It was to be determined at which pressure the lattice parameter c of La2BeSb2Te (P-6m2) comes to 11.7594 Å within 0.0040 Å. Calculations were performed with the unnamed plane-wave code at the r2SCAN+SOC level. Calculations can be performed only at the following settings: 0, 1.5, 3 and 6 GPa.

The search was started at 0 GPa. The result was 11.7987 Å.

A value that is too high has been obtained up to this point. Since pressure usually shortens the lattice parameters, the setting 1.5 GPa is selected next, and the result is 11.7594 Å. This lies within the tolerance, and the search is ended.